### Finding the biaxial strain in the (0001) plane at which Nb2C (CdI2 type) reaches a target density

I looked for the biaxial strain in the (0001) plane that brings the density of Nb2C (CdI2 type) to 7.603 g/cm³, within 0.020 g/cm³, using PBE in Quantum ESPRESSO 7.5 and trying one setting after another. The settings open to us are 0, +0.8, +1.6 and +2.4 %, and no other values can be run.

At 0 %, the first calculation came out at 7.723 g/cm³.

The value so far was too high, and since stretching a crystal usually lowers its density, the next setting had to lie on the side that corrects this. I chose +1.6 %, which gave 7.552 g/cm³.

On a straight line through the previous two points the target falls at about +1.12 %. Taking the nearest setting, +0.8 %, gave 7.637 g/cm³.

No setting reached the target in the end. +0.8 % and +1.6 % are neighbours among the available settings, and 7.603 g/cm³ lies between their results, yet neither result falls within the tolerance. The closer of the two is +0.8 %, with 7.637 g/cm³, and a straight line between them reaches the target at about +1.12 %.